Finding the pressure that gives ZnCO3 (R-3c) the wanted maximum zone-centre phonon frequency without LO shift

At which pressure does the maximum zone-centre phonon frequency without LO shift of ZnCO3 (R-3c) reach 1441 cm⁻¹, within 4 cm⁻¹? We answer this with calculations using PBEsol in VASP 6.6.1. Only the settings 0, 2.5, 5 and 10 GPa can be used for the runs, so we have to pick from this list.

The first run, at 0 GPa, gives 1404 cm⁻¹. Here is what we know so far: the first run used the end of the range, and its value is too low. The remaining settings all lie on one side of it. Trying 2.5 GPa next, we get 1416 cm⁻¹. A linear estimate based on the last two runs points to about 7.7 GPa. At 10 GPa, the nearest available setting, the result is 1450 cm⁻¹. The target lies between the results at 2.5 GPa and 10 GPa, so the next run is at 5 GPa, which lies between them. It gives 1428 cm⁻¹. No setting hits the target of 1441 cm⁻¹. It falls between the results for 5 GPa and 10 GPa, which sit next to each other, yet both miss by more than the tolerance. The nearest result comes from 10 GPa: 1450 cm⁻¹. Drawing a straight line between the two gives an estimate of about 8.0 GPa.